We search 12 crystals of three elements for one with a Debye temperature of 666.4 K, within 20.0 K, and calculate each candidate in turn with PET-OMat-S in UPET. Previous calculations supply the volume per atom for all candidates. We list them here.

```
candidate,structure,volume per atom (Å³)
Mg4VN4,P-43m,12.421
MoSn3S8,R-3m,24.334
LiVSe2,R-3m,18.637
Zr3HfMn8,P3m1,14.268
Ga3InSb4,P3m1,31.690
Mn4Al5Ni,P4/mmm,13.006
Al9Ni2Pt,P4/mmm,14.347
Ta6AlNi,Pm-3,17.008
CoNi2B3,Cmcm,7.947
NbW7C8,Fm-3m,10.604
YInN2,P3m1,17.168
CaMnPb,P4/nmm,26.227
```

We choose candidates using a trend from earlier results for crystals of three elements: where the volume per atom is larger, the Debye temperature is mostly lower.

We start with Al9Ni2Pt, which gives 341.2 K. The result is too low. Next comes CoNi2B3, whose volume per atom is smaller at 7.947 Å³, and it yields 664.8 K. This crystal matches the target of 666.4 K, and the search ends.